We searched for the thickness of a film with (010) faces at which CaF2 (Pmc2_1) had an electron affinity of 2.517 eV, allowing a deviation of 0.030 eV. All runs used PBEsol in SIESTA 5.4.2. We could only run calculations at 4.2, 8.3, 12.5 and 16.7 Å, so we limited the search to these settings.

We started at 16.7 Å and got 1.909 eV.
We had started at one end of the range, and the result there was already too low. Because no setting lay further out on that side, the search could only continue in the other direction. The next run used 8.3 Å and returned 2.018 eV.
The direction was right and the step too small. A run further on, at 4.2 Å, gave 2.530 eV.
This was within the tolerance, so the search stopped here.